## Screening crystals of three elements by formation energy

Among 9 crystals of three elements, the aim is to find one with a formation energy of -3.82 eV/atom, within 0.09 eV/atom, by calculating the formation energy with PBE+U in VASP for one candidate after another.

Each candidate's mean atomic mass is known beforehand and appears in the table below.

\begin{tabular}{lr}
\hline
candidate & mean atomic mass (u) \\
\hline
MnZnO3 (R-3) & 33.7 \\
GdIn7Pt2 (I4/mmm) & 135.1 \\
EuGe2P2 (P4\_2mc) & 71.8 \\
Ta2Mn4O9 (P-3c1) & 48.4 \\
GdTi2F11 (Ibam) & 33.0 \\
V2BiO6 (P4\_2/mnm) & 45.2 \\
GdGa2Au2 (P4/nmm) & 138.1 \\
Tl2Fe2O3 (P2\_1/c) & 81.2 \\
Sr3Mn2O6 (R-3c) & 42.6 \\
\hline
\end{tabular}

Among crystals of three elements, a higher mean atomic mass has mostly gone with a higher formation energy in earlier results, and this guides the search.

Calculated first, Ta2Mn4O9 gives -2.68 eV/atom.

Next, because the value is too high, comes MnZnO3, whose mean atomic mass of 33.7 u is lower. Its result is -1.81 eV/atom.

Contrary to the rule of thumb, MnZnO3 moved the result away from the target. The mean atomic mass therefore does not decide everything, and the search continues. Since the result is too high, the next candidate has a lower mean atomic mass. This is GdTi2F11, at 33.0 u, and it gives -3.85 eV/atom.

Since this is within the tolerance of the target value, this crystal is the one that was looked for, found after three runs.